The question for Ga2SeS2 (P-3m1) is at which pressure its volume per atom reaches 21.2 Å³, within 0.1 Å³. I am answering it with PBE+D3(BJ) calculations in GPAW. For this question I am limited to the settings 0, 1, 2 and 4 GPa, and I cannot place runs between them.

I started at 1 GPa, which gives 22.1 Å³. The value so far was too high. Since pressure lowers the volume per atom, I moved to 4 GPa, on the side this points to, and obtained 20.9 Å³.

With the target bracketed by 1 GPa and 4 GPa, I chose 2 GPa between them. The result is 21.6 Å³. No setting meets the tolerance. The target of 21.2 Å³ lies between the results for 2 GPa and 4 GPa, which are neighbours among the available settings, but neither result is close enough. The closer of the two is 4 GPa, at 20.9 Å³. A straight line between the two results reaches the target at about 3.1 GPa.